### Screening crystals of space group P-4m2 for a target minimum direct gap

Out of 9 crystals of space group P-4m2, I wanted one whose minimum direct gap came to 0.62 eV within 0.04 eV. I ran PBE+D3 calculations in VASP 6.6.1, one candidate after another. For each candidate, the mean nearest-neighbour distance from earlier calculations is shown in the table.

\begin{tabular}{lr}
\hline
candidate & mean nearest-neighbour distance (Å) \\
\hline
AlBP2 & 2.115 \\
GaAlAs2 & 2.467 \\
Zn3CdTe2S2 & 2.495 \\
AlInAs2 & 2.524 \\
Zn2TeS & 2.441 \\
GaAlN2 & 1.912 \\
AlInP2 & 2.427 \\
InAlSb2 & 2.732 \\
Al2SbP & 2.479 \\
\hline
\end{tabular}

I relied on a trend seen in earlier results for crystals of space group P-4m2: a larger mean nearest-neighbour distance mostly came with a smaller minimum direct gap.

The first candidate was GaAlAs2, and its minimum direct gap came out as 0.97 eV. That was too high, so I took a crystal with a larger mean nearest-neighbour distance next: AlInAs2, with a mean nearest-neighbour distance of 2.524 Å. It gave 0.61 eV. With this crystal inside the tolerance, the search was complete after two runs.